I want to know at which share of W replaced by Hf the density of W3MoN4 (Pmn2_1) comes to 13.538 g/cm³, within 0.090 g/cm³. To find out, I run r2SCAN calculations in the unnamed code. For this question, I am limited to 0, 33.3, 50, 83.3 and 100 %.

I begin at 0 %, which gives 14.375 g/cm³. At the extreme setting I started from, the result was too high. With just one direction left open, 33.3 % is next, and it gives 13.781 g/cm³. If I draw a straight line through the last two results, it meets the target near 47 %. I run the closest available setting, 50 %, and obtain 13.499 g/cm³. With this I have reached 13.538 g/cm³ within the tolerance, after three runs in all.